Matching a wanted density within crystals of three elements

Among 8 crystals of three elements, find one with a density of 4.481 g/cm³ (tolerance 0.200 g/cm³). Calculations: PBE in VASP 6.6.1, one candidate per run. The mean atomic mass is already known for each candidate:

```
candidate          mean atomic mass (u)
Cu5Au8Ru7 (P1)                      130
BeCdS4 (I-4m2)                       42
Ti2Al3Ru (P6/mmm)                    46
Sc3BN2 (P4mm)                        29
Pb3Te2Se (I4/mmm)                   159
AgRhI6 (Fm-3m)                      122
Rb3NaH (Pm-3m)                       56
LiBe3H6 (P4_2/m)                      4
```

For crystals of three elements, previous calculations show mean atomic mass and density mostly rising together: a higher mean atomic mass, a higher density. The choice follows from that.

The first candidate is LiBe3H6, with a density of 0.949 g/cm³.

Too low. A higher mean atomic mass should help, so the next candidate is Ti2Al3Ru, with a mean atomic mass of 46 u. It gives 4.527 g/cm³.

It matches 4.481 g/cm³, which ends the search after two runs.